The search is for one of 8 films that contain titanium with an electron affinity of 5.397 eV, give or take 0.100 eV. Each candidate is calculated in turn with PBE+U in SIESTA. The crystal structures were relaxed beforehand with PBEsol, a different method from the one used for these values. We can start from earlier results, which give the following values of band gap for the candidates.

```json
[
  {"candidate": "ZrTiO4(100)", "crystal structure": "C2/m", "film": "5.1 Å", "band gap (eV)": 2.54},
  {"candidate": "Sr2ZrTiO6(100)", "crystal structure": "I4/m", "film": "5.6 Å", "band gap (eV)": 3.90},
  {"candidate": "Sr2HfTiO6(100)", "crystal structure": "I4/m", "film": "8.4 Å", "band gap (eV)": 3.26},
  {"candidate": "TiO2(110)", "crystal structure": "rutile", "film": "9.7 Å", "band gap (eV)": 1.75},
  {"candidate": "Ti5Se2O8(001)", "crystal structure": "–", "film": "12 Å, Se at the surface", "band gap (eV)": 0.75},
  {"candidate": "Ti5S2O8(001)", "crystal structure": "–", "film": "12 Å, S at the surface", "band gap (eV)": 1.24},
  {"candidate": "TiGeO4(010)", "crystal structure": "Cmmm", "film": "12.9 Å", "band gap (eV)": 1.70},
  {"candidate": "HfTiO4(110)", "crystal structure": "C2/m", "film": "7.2 Å", "band gap (eV)": 3.85}
]
```

The choice is guided by a pattern seen earlier in films that contain titanium. Those whose band gap is larger mostly have a smaller electron affinity.

The search begins with Sr2HfTiO6(100), giving 2.622 eV.

The value lies below the target. A crystal with a smaller band gap should help, so Ti5S2O8(001) (1.24 eV) is next, giving 5.342 eV.

With this result, the search is over: this is the crystal we wanted, found after two runs.